Selection of crystals of space group P2_1/m by band gap

Which of 11 crystals of space group P2_1/m has a band gap of 3.2 eV, to within 0.2 eV? To answer this, the band gap is calculated for individual candidates in turn, using HSE06@PBE in GPAW 26.7.0. Prior to these calculations, all structures were relaxed with PBEsol.

The mean atomic mass of each candidate is already known and is listed below.

```json
[
  {"candidate": "AgBi2S3Cl", "mean atomic mass (u)": 94},
  {"candidate": "RbHS", "mean atomic mass (u)": 40},
  {"candidate": "LiClO3", "mean atomic mass (u)": 18},
  {"candidate": "RbClO3", "mean atomic mass (u)": 34},
  {"candidate": "BaZrAl2O6", "mean atomic mass (u)": 38},
  {"candidate": "CsClO3", "mean atomic mass (u)": 43},
  {"candidate": "NaClO3", "mean atomic mass (u)": 21},
  {"candidate": "Li2SiSnCO7", "mean atomic mass (u)": 24},
  {"candidate": "KClO3", "mean atomic mass (u)": 25},
  {"candidate": "Rb2AgAsO4", "mean atomic mass (u)": 52},
  {"candidate": "ZrHfS4", "mean atomic mass (u)": 66}
]
```

Within crystals of space group P2_1/m, earlier results show a smaller band gap for most of those with a higher mean atomic mass. This serves as a guide in choosing among the candidates. The first candidate is NaClO3, whose band gap comes out as 6.8 eV. Since the result exceeds the target, the next candidate should have a higher mean atomic mass. This is Rb2AgAsO4 (52 u), which gives 3.2 eV. This is the crystal in question, and no further candidates are examined.